The aim is to find, among 15 crystals of three elements, a crystal whose maximum zone-centre phonon frequency without LO shift is 702.3 cm⁻¹ to within 20.0 cm⁻¹. Candidates were calculated one after another using SevenNet-l3i5 in SevenNet 0.13.0.

The following table lists the volume per atom of each candidate, taken from earlier calculations.

```
candidate         volume per atom (Å³)
Cu5AuSn6 (P-3m1)                 20.00
GdYTe2 (P-6m2)                   30.19
La3ScO (Pm-3m)                   26.43
CaTaO3 (I4/mcm)                  12.60
SiSn3C4 (P-43m)                  14.71
CoNi2Mo (F-43m)                  12.00
CoRu2Si6 (P-3m1)                 14.12
CdHg4Te5 (Imm2)                  36.84
CaZn2O3 (C2)                     13.98
Co6HgSn (R-3m)                   13.10
ZnHgS2 (P3m1)                    23.52
LuTaO4 (Cmc2_1)                  13.40
TiNbC2 (R-3m)                    10.82
LiInSe2 (P-4m2)                  27.09
Al3NiRh (P3m1)                   14.79
```

Earlier results for crystals of three elements show that those with a larger volume per atom mostly have a lower maximum zone-centre phonon frequency without LO shift. This tendency guides the choice of the next candidate. The search begins with CoNi2Mo, which gives 187.7 cm⁻¹. As the result falls short of the target, the search moves to a smaller volume per atom. The next candidate, TiNbC2 (10.82 Å³), yields 683.0 cm⁻¹. Since the value is within the tolerance, this crystal is identified as the one sought, and no further candidates need to be examined.